Here we have 11 crystals of space group P-4m2, and we look for one with a density of states near the Fermi level of 0.21 states/eV per atom, within 0.02 states/eV per atom. The density of states near the Fermi level is calculated for one candidate at a time with LDA in SIESTA 5.4.2.

The table below lists the volume per atom for each candidate, taken from earlier calculations.

```
candidate    volume per atom (Å³)
ZrTiSe4                    21.899
Sn2NCl                     20.841
Ga4Sb3N                    22.975
CdCoO2                     12.877
Zr2Mn3Fe3N2                10.782
MoSiC2                     11.550
HfNbO4                     10.307
MoSnS4                     18.637
Si7C                       17.117
Mg2PbP2                    21.322
MnZn3Be3Co                 10.127
```

Earlier results tell us something useful about crystals of space group P-4m2: when the volume per atom is larger, the density of states near the Fermi level is mostly lower. This guides which candidate we pick.

We start with Sn2NCl. Its density of states near the Fermi level comes out as 0.29 states/eV per atom. That is too high, so next we try a crystal with a larger volume per atom: Ga4Sb3N, whose volume per atom is 22.975 Å³. It gives 0.21 states/eV per atom. Ga4Sb3N meets the target with 0.21 states/eV per atom, after two runs.